### Finding the biaxial strain in the (001) plane that gives NaBr (rock salt) a target density

Using LAK in VASP, we looked for the biaxial strain in the (001) plane at which the density of NaBr (rock salt) equals 3.511 g/cm³ to within 0.007 g/cm³. Only the settings -3.6, -2.4, -1.2 and 0 % are available for runs, so the search is limited to these.

At 0 %, the first calculation yields 3.376 g/cm³. Our current value is too low. Physics points the way here: stretching a crystal usually lowers its density. Following that, we moved to -1.2 % and obtained 3.402 g/cm³. The direction is right but the step was too small. Going further to -2.4 % gives 3.456 g/cm³. A linear estimate based on the last two runs suggests about -3.6 %, so the next run is at -3.6 %, which comes out at 3.511 g/cm³. With that, the result sits within the tolerance of the target, and the search closes after four runs.